Which of 12 crystals of three elements has a band gap of 2.9 eV, within 0.3 eV, is determined with r2SCANh in VASP, the band gap being calculated for one candidate at a time. Structures relaxed previously with HSE06 were used for these calculations.

Values of the mean atomic mass are known for all candidates and are summarised below.

```
candidate	structure	mean atomic mass (u)
BaGeF6	R-3m	40.5
InAgO2	R-3m	63.7
LiVO3	R-3	21.2
BaSiF6	R-3m	34.9
MgAs2P2	P2_1/c	47.2
CdCu2I4	I-42m	106.7
CuSbS2	Pnma	62.4
BaSnF6	R-3m	46.3
Cd4Te3Se	Cm	113.9
TiSiO4	F-43m	23.3
GaAgO2	R-3m	52.4
ScAuO2	R-3m	68.5
```

Among crystals of three elements, a smaller band gap is mostly seen where the mean atomic mass is higher, according to earlier results. This guides the selection. As the first candidate, BaGeF6 is calculated, and its band gap comes out as 8.1 eV. The value lies above the target. The next candidate, CdCu2I4, has a higher mean atomic mass (106.7 u) and yields 2.5 eV. Too low a value is obtained, so the search moves to a lower mean atomic mass. For ScAuO2, with 68.5 u, the result is 3.0 eV. The target value of 2.9 eV is reached with this crystal, after three runs in total.